### Crystals that contain tin: crystal with a given maximum zone-centre phonon frequency without LO shift

Task: among 11 crystals that contain tin, find one with a maximum zone-centre phonon frequency without LO shift of 381.4 cm⁻¹ (tolerance 30.0 cm⁻¹). Method: r2SCAN, in the unnamed code, one candidate per run.

Earlier calculations give the following values of mean nearest-neighbour distance for the candidates.

| candidate | structure | mean nearest-neighbour distance (Å) |
|---|---|---|
| AuSn | NiAs type | 2.8376 |
| Ge5Sn7 | P3m1 | 2.6405 |
| NiSnC | half-Heusler | 2.3932 |
| SrSi2Sn2 | P-3m1 | 2.7979 |
| YSn3 | Fm-3m | 3.2948 |
| Ba2ZrSnO6 | P4/mmm | 2.2431 |
| Ge2SnN4 | R3m | 1.9787 |
| Cs2Sn2O3 | R-3m | 2.3879 |
| MgSnB2O6 | R-3 | 1.5191 |
| CdSnTeSe | P3m1 | 2.7880 |
| CuPd3Sn4 | P-3m1 | 2.7044 |

Trend for crystals that contain tin from earlier results: larger mean nearest-neighbour distance, mostly lower maximum zone-centre phonon frequency without LO shift. The candidates are chosen accordingly.

First candidate: CuPd3Sn4, with a maximum zone-centre phonon frequency without LO shift of 205.1 cm⁻¹.

Too low. Next candidate, smaller in mean nearest-neighbour distance: NiSnC (2.3932 Å), with 248.8 cm⁻¹.

Too low, so a crystal with a smaller mean nearest-neighbour distance is next: Ba2ZrSnO6, with mean nearest-neighbour distance 2.2431 Å. It gives 711.0 cm⁻¹.

The linear estimate for the mean nearest-neighbour distance is about 2.3501 Å, and of the remaining candidates Cs2Sn2O3 comes nearest, with 2.3879 Å. It gives 665.2 cm⁻¹.

Result: no crystal found. From the results so far and the rule that guided the search, the wanted crystal should have a mean nearest-neighbour distance between 2.3879 Å and 2.3932 Å. No untried candidate lies in this interval. Closest result: NiSnC, with 248.8 cm⁻¹.